The question is which biaxial strain in the (0001) plane brings the volume per atom of ZnSe (wurtzite) to 23.29 Å³, within 0.05 Å³. It is answered with Stillinger-Weber in LAMMPS. The data set covers -2, -1, 0, +1 and +2 % and no other settings.

The search begins at 0 %, with a result of 22.77 Å³. The current value is too low. The next setting is +1 %, because stretching a crystal usually gives it more volume. The result is 23.04 Å³. By a straight line through the last two points, the target lies at about +1.9 %. Nearest setting: +2 %. Result: 23.30 Å³. The target is met within the tolerance. The search ends after three runs.